The aim was to find the strain along [100] under uniaxial stress for which NbW2Si6 (C222) has a density of 8.36 g/cm³, to a tolerance of 0.01 g/cm³. Calculations were carried out with PET-OMAD-S in UPET 0.3.1. Runs are available at 0, +1, +2 and +3 % and at no other settings.

We began at +1 %, which yielded 8.46 g/cm³.

The next setting, +3 %, was selected on physical grounds: the value so far was too high, and stretching a crystal usually lowers its density. This run gave 8.36 g/cm³. The result is within the tolerance, and no further runs were needed. In total the search took two runs.